What we set out to find was the strain along [100] under uniaxial stress that brought the mean nearest-neighbour distance of SrRuO3 (I4/mcm) to 2.095 Å within 0.001 Å, using r2SCAN calculations in VASP. Only the settings -2.4, -1.2, 0, +1.2 and +2.4 % are admissible for the calculations.

At 0 %, the starting point, the calculation gave 2.102 Å. At this point the value was too high. We knew that stretching a crystal usually moves its atoms apart, so we moved to -2.4 %, which gave 2.095 Å. That fell inside the tolerance, and we were done after two runs.